# Selecting from crystals that contain silicon by formation energy

This search goes through 15 crystals that contain silicon, calculating the formation energy of each in turn with PBE in SIESTA, until one reaches -0.360 eV/atom within 0.080 eV/atom. The volume per atom of each candidate is known from earlier calculations, as listed below.

| candidate | structure | volume per atom (Å³) |
|---|---|---|
| SiPb3 | P6_3mc | 37.74 |
| SnGeSiC | P3m1 | 19.39 |
| SiGe | zinc blende | 22.38 |
| PdIr3Si3Ge | Pm | 15.14 |
| PtIrSi2 | Pmm2 | 14.38 |
| HfSiC2 | R3m | 13.36 |
| Hf2SiGeO8 | I-4 | 10.32 |
| CoPt3Si4 | Cmc2_1 | 14.57 |
| CoNi3Si8 | Cmmm | 13.28 |
| NiPdSi | half-Heusler | 14.74 |
| MoSi2 | I4/mmm | 13.63 |
| Cr6AlSi | Pm-3 | 11.83 |
| ZrTaSi4 | Pmma | 15.96 |
| HgSiO3 | C2/m | 11.93 |
| Cd4SiSnO8 | P2/m | 12.33 |

For crystals that contain silicon, a larger volume per atom has mostly gone with a higher formation energy in earlier results. The choice is guided by that.

For Hf2SiGeO8, the first candidate, the formation energy is -2.886 eV/atom. Since the result falls short of the target, SiGe follows, with a larger volume per atom of 22.38 Å³, and yields 0.031 eV/atom. From the last two results, a straight line points to a volume per atom near 20.76 Å³. Running SnGeSiC, at 19.39 Å³, gives 0.419 eV/atom. Contrary to the rule of thumb, SnGeSiC takes the result away from the target, showing that volume per atom is not the whole story. Searching continues. Since the result exceeds the target, CoNi3Si8 follows, with a smaller volume per atom of 13.28 Å³, and yields -0.389 eV/atom. This crystal is the one sought, matching -0.360 eV/atom. The search ends after four runs.